Which of the crystals of space group R3m has the effective hole mass we need

Here is how I searched 13 crystals of space group R3m for an effective hole mass of 0.58 mₑ, to within 0.06 mₑ. Each candidate was calculated separately with PBE in VASP 6.6.1. Here is the band gap for each candidate, taken from earlier calculations:

| candidate | band gap (eV) |
|---|---|
| GaCuPCl | 1.323 |
| Mg4SnTeSe4 | 0.490 |
| Al8AsP7 | 1.280 |
| Ti2Pt2SiGe | 0.873 |
| Mg4Si3SnN8 | 0.817 |
| Ca2TiSnO6 | 2.997 |
| GeSnN2 | 0.814 |
| CaZrHfPbO6 | 3.585 |
| Al5Bi2Sb3 | 0.334 |
| ZnSiN2 | 0.583 |
| YAlN2 | 1.765 |
| Cd4HgS5 | 0.525 |
| VGaC2 | 0.514 |

From what we already know about crystals of space group R3m, a larger effective hole mass usually comes with a larger band gap. That guided the next pick.

The first crystal I calculated was Ca2TiSnO6, which gave 1.26 mₑ. Too high. Next I took YAlN2, whose band gap is smaller (1.765 eV), and got 2.43 mₑ. With YAlN2 I ended up further from the target, which the rule of thumb didn't predict. Other factors besides band gap must matter. I kept going. Since the value is too high, the search moves to a smaller band gap. The choice is Al5Bi2Sb3 (0.334 eV), which gives 0.07 mₑ. The last two points, on a straight line, suggest a band gap of about 0.643 eV. Among those left, ZnSiN2 is nearest with 0.583 eV. It came out at 0.53 mₑ. So this one fits, and I did not need to look further.